The target is a band gap of 1.00 eV with a tolerance of 0.07 eV, among 11 crystals of space group P3m1. Calculations use G0W0@PBE in VASP, one candidate at a time. The calculations start from structures that had already been relaxed with rev-vdW-DF2. The table lists the known mean atomic mass of every candidate.

```
candidate   mean atomic mass (u)
W2Te3S                     130.4
Zn2GeSe3                    73.4
Ge2BiSbTe5                 123.8
HfSn2SeS5                   72.8
B2CS                        16.4
InGe2BiS5                   69.9
WMoTe3Se                   123.6
InBiS2                      97.0
AlGa2BN4                    29.2
W2TeSe3                    122.0
Ge2BiSbS5                   70.7
```

The choice follows a trend from earlier results for crystals of space group P3m1: where the mean atomic mass is higher, the band gap is mostly smaller.

For W2Te3S, the first candidate, the calculated band gap is 0.81 eV.

This is too low, so the next candidate has a lower mean atomic mass: W2TeSe3, at 122.0 u. It gives 1.21 eV.

By a linear estimate, the target corresponds to a mean atomic mass of about 126.4 u. The next candidate is Ge2BiSbTe5, nearest at 123.8 u, which gives 0.53 eV.

To raise the value, the next choice has a lower mean atomic mass: WMoTe3Se, with 123.6 u, giving 1.00 eV.

That matches the target of 1.00 eV, and the search among the crystals stops here.